The task is to find the share of Rh replaced by Ni at which the lattice parameter a of Rh (fcc) reaches 3.6264 Å, within 0.0200 Å, using PBE calculations in VASP. The available settings were limited to 0, 25, 75 and 100 %.

The first run, at 25 %, gives 3.7746 Å. The result lies above the target. To find out which way to move, the next run is made at 100 %, which gives 3.5169 Å. A straight line through the last two runs reaches the target at about 68 %. The nearest available setting is 75 %, which gives 3.6175 Å. This is within the tolerance, and the search ends after three runs.